## A search over the biaxial strain in the (100) plane for the band gap of Al2Ga3InP6 (Cm)

At which biaxial strain in the (100) plane does the band gap of Al2Ga3InP6 (Cm) come to 1.30 eV, within 0.02 eV? This is determined here with PBE calculations carried out in CP2K 2026.2. It should be kept in mind that the runs are restricted to the settings 0, +0.8, +1.6 and +2.4 %.

As a starting point, a run at 0 % yields 1.37 eV.

With the first run at an extreme setting and its value too high, all remaining choices lay on one side. Of these, +0.8 % was taken next. Its result was 1.30 eV.

With this result the target of 1.30 eV is met within the tolerance, and the search ends.